Finding the pressure that gives LiRh2As (Heusler) a target lattice parameter a

The lattice parameter a of LiRh2As (Heusler) depends on the pressure, and optB88-vdW runs in VASP are used to find where it reaches 5.8789 Å, within 0.0060 Å. Only the settings 0, 3, 6 and 12 GPa are supported for runs.

At 3 GPa, the first run yields 5.9117 Å.

It is known that pressure usually shortens the lattice parameters. As the value so far is too high, 12 GPa is the appropriate next setting. It yields 5.8235 Å.

From the last two runs, a linear estimate places the target at about 6.3 GPa. At 6 GPa, the nearest setting available, the result is 5.8800 Å.

That lies within the tolerance, which ends the search.